**On the pressure at which GaAgRe2 (P4/mmm) attains a set mean nearest-neighbour distance**

Target: a mean nearest-neighbour distance of 2.6188 Å for GaAgRe2 (P4/mmm), within 0.0010 Å, reached by adjusting the pressure. Each run is a PBEsol calculation in Quantum ESPRESSO 7.5. Only the settings 0, 2, 4 and 8 GPa can be used for runs.

The search begins at 0 GPa, which gives 2.6247 Å. So far the result is too high. It is known that pressure usually brings the atoms closer together. The next setting was therefore 2 GPa, which gave 2.6185 Å. The target is reached within the tolerance, and the search is stopped. By interpolation, the exact target of 2.6188 Å corresponds to about 1.90 GPa.